This part of the report searches 10 crystals of space group Pn-3m for one with a maximum zone-centre phonon frequency without LO shift of 428 cm⁻¹, within 20 cm⁻¹, and the maximum zone-centre phonon frequency without LO shift of each candidate is calculated in turn with PET-MAD-S 1.6 in UPET. The following table summarises the volume per atom of each candidate as known from earlier calculations.

| candidate | volume per atom (Å³) |
|---|---|
| Ag2S | 26.62 |
| Li2O | 11.77 |
| Au2S | 24.81 |
| Hg3As2 | 27.19 |
| Cu2S | 19.88 |
| Hg3Bi2 | 34.36 |
| Cu2Se | 23.18 |
| Na2O | 20.50 |
| Hg3P2 | 24.75 |
| Ag2O | 18.02 |

Previous results for crystals of space group Pn-3m reveal a tendency for a larger volume per atom to accompany a lower maximum zone-centre phonon frequency without LO shift, and the candidates were chosen with this in mind.

The first candidate is Hg3Bi2, whose maximum zone-centre phonon frequency without LO shift comes out as 94 cm⁻¹.

The value is below the target, so the search moves to a candidate with a smaller volume per atom. This is Hg3P2, whose volume per atom is 24.75 Å³, and it gives 189 cm⁻¹.

This is too low, so the next candidate should have a smaller volume per atom: Ag2O, with a volume per atom of 18.02 Å³, which gives 542 cm⁻¹.

The last two results give a straight line that reaches the target at a volume per atom of roughly 20.19 Å³, and Na2O, whose volume per atom of 20.50 Å³ is nearest among those left, gives 445 cm⁻¹.

Since this result lies within the tolerance, this crystal is the one being looked for, and the search was complete after four runs.